The task was to find which of 11 crystals of space group I4_1/amd had an effective electron mass of 1.583 mₑ, within 0.060 mₑ. The effective electron mass was calculated with PBEsol in VASP for one candidate at a time. Earlier calculations had given the band gap for each candidate, as shown in the following table.

| candidate | band gap (eV) |
|---|---|
| BaLi4N2 | 0.69 |
| NaBiTe2 | 0.39 |
| CaLi4N2 | 1.37 |
| ScInN2 | 1.53 |
| GeO2 | 2.36 |
| YInN2 | 1.26 |
| LuVS4 | 0.51 |
| MgWO4 | 4.36 |
| NaReO4 | 3.95 |
| SrLi4N2 | 1.00 |
| NbBiO4 | 2.71 |

Since earlier results for crystals of space group I4_1/amd mostly paired a larger band gap with a larger effective electron mass, this was used to decide which candidate to try.

The first calculation was for GeO2, and the result was 0.266 mₑ.

The value was too low. The next candidate therefore had a larger band gap: MgWO4, with 4.36 eV, which gave 1.623 mₑ.

This matched the target of 1.583 mₑ, and the search was stopped.